Finding the strain along [001] under uniaxial stress that gives BaTiO3 (Amm2) a chosen mean nearest-neighbour distance

Runs with PBEsol in VASP are used to find the strain along [001] under uniaxial stress that brings the mean nearest-neighbour distance of BaTiO3 (Amm2) to 2.0757 Å, within 0.0005 Å. The choice is limited to -1.5, -0.75, 0, +0.75 and +1.5 %, since runs are possible only there.

Starting at 0 %, the value is 2.0705 Å. A second run is needed to find the direction, as the value is too low. At +1.5 % it gives 2.0660 Å.

A linear estimate from the last two runs puts the target near -1.73 %. The closest available setting is -1.5 %, which gives 2.0759 Å. The target is reached at -1.5 %, where the value is 2.0759 Å.